# Which share of Zn replaced by Be gives ZnSe (zinc blende) the density we want

The question here is at which share of Zn replaced by Be the density of ZnSe (zinc blende) reaches 4.3 g/cm³, within 0.1 g/cm³. We answer it with PET-OMAD-S calculations in UPET. The available settings are 0, 25, 50, 75 and 100 %, and no others can be run.

At 50 %, the first calculation gives 4.9 g/cm³. That is too high, and from one run we cannot tell which way to go, so the second run is at 75 %. It gives 4.7 g/cm³. The last step went the right way but not far enough, so we go further, to 100 %. It gives 4.3 g/cm³. With that, the result is inside the tolerance and no further runs are needed.